### Finding the biaxial strain in the (0001) plane that gives Fe3Co3Si2 (R3m) the wanted density

We want the biaxial strain in the (0001) plane at which Fe3Co3Si2 (R3m) has a density of 8.13 g/cm³, within 0.02 g/cm³. The calculations for this are done with PBEsol in VASP 6.6.1. One practical point before we go on: calculations can be done only at -4.5, -3, -1.5 and 0 %.

The calculation at 0 % comes first and gives 7.81 g/cm³.

The current result is too low. We can use what we know, namely that stretching a crystal usually lowers its density, to pick −3 % as the next setting. It gives 8.12 g/cm³.

That is close enough to the target of 8.13 g/cm³, so the search stops here after two runs.